## Searching crystals of space group P2/m for a target minimum direct gap

To find which of 8 crystals of space group P2/m reaches a minimum direct gap of 2.7 eV within 0.1 eV, calculations with PBE+D3(BJ) in VASP are made candidate by candidate. Listed below is the formation energy of each candidate, taken from earlier calculations.

```
candidate,formation energy (eV/atom)
ZrSeS,-1.4994
AgSbH4O4,-0.8069
Sb2TeSeS,-0.2031
ZrHf3Se8,-1.3385
MgZnH4O4,-1.4895
GeSn3O8,-1.5331
CaCdCl4,-1.8461
CaCdH4O4,-1.5195
```

The choice is guided by earlier results for crystals of space group P2/m: in these, a higher formation energy mostly comes with a smaller minimum direct gap. First comes ZrSeS, with a minimum direct gap of 0.5 eV. With the result below the target, CaCdCl4 is chosen for its lower formation energy of -1.8461 eV/atom. It gives 3.8 eV. That is too high, so a crystal with a higher formation energy comes next: CaCdH4O4, whose formation energy is -1.5195 eV/atom. It gives 2.8 eV. Since this is within the tolerance of the target value, this crystal is the one that was looked for, found after three runs.